Minimum optical phonon frequency of SnO2 (rutile) as a function of biaxial strain in the (110) plane

Exercise: at which biaxial strain in the (110) plane does the minimum optical phonon frequency of SnO2 (rutile) reach 102.63 cm⁻¹, within 3.00 cm⁻¹? We answer this with PBEsol calculations in GPAW. Consider only -2, -1, 0, +1 and +2 %, since runs at any other setting are not possible here.

A first calculation at +2 % gives 122.71 cm⁻¹. At the outermost setting the value is too high. The remaining candidates all lie on one side, and the next is +1 %. This run gives 114.82 cm⁻¹. From the last two runs, a linear estimate gives -0.5 %. The run at the nearest setting, -1 %, yields 88.45 cm⁻¹. The line through the two most recent results meets the target at roughly +0.1 %. Rounded to an available setting, this is 0 %, giving 104.09 cm⁻¹. Since this agrees with the target 102.63 cm⁻¹ within the tolerance, the search stops here.